**Strain along [111] under uniaxial stress needed for a target uniaxial stress in TiAlMo6 (Pm-3)**

At which strain along [111] under uniaxial stress does TiAlMo6 (Pm-3) have a uniaxial stress of −6.88 GPa, within 0.70 GPa? To be answered by EAM calculations in LAMMPS 22 Jul 2025. Runs are available only at -3, -1.5, +1.5 and +3 %.

At +1.5 %: 3.54 GPa.

−1.5 % was chosen next because more stretching needs more tensile stress and the value so far is too high. It gives −3.47 GPa.

Estimate by straight line: −3.0 %. Next run at −3 %: −6.80 GPa.

The result is close enough to −6.88 GPa. Search ends.